Adjusting the mean nearest-neighbour distance of GeSnO4 (Cmmm) by varying the strain along [100] under uniaxial stress

We wish to determine the strain along [100] under uniaxial stress that brings the mean nearest-neighbour distance of GeSnO4 (Cmmm) to 1.919 Å, to within 0.002 Å. The calculations are made in CP2K 2026.2 with LDA. Only the settings 0, +1.5, +3 and +4.5 % are available for the calculations.

A first calculation is made at 0 %. The result is 1.905 Å. The value so far is too low. We know that stretching a crystal usually moves its atoms apart, so the next setting to try is +3 %. It gives 1.929 Å.

The last two runs define a straight line, which crosses the target at approximately +1.8 %. At the nearest available setting, +1.5 %, we obtain 1.918 Å. With 1.918 Å at +1.5 %, the target has been met. We needed three runs altogether.